Calculations with LDA in the unnamed code were used to find the strain along [0001] under uniaxial stress at which BN (wurtzite) has an electronic permittivity of 4.587, within 0.005. Calculations are restricted to the settings -3, -1.5, 0, +1.5 and +3 %, and no others can be run.

First, a run at 0 % was made, giving 4.578. Too low a value was obtained, and one run does not show which way to go. A second run at -3 % gave 4.547. The last two runs, joined by a straight line, reach the target at about +0.9 %. The run at +1.5 %, the nearest available setting, gave 4.601. The target of 4.587 could not be met within the tolerance. It falls between the results for 0 % and +1.5 %, two neighbouring settings, and of these 0 % is closer, with 4.578. Interpolating linearly between the two results places the target at about +0.6 %.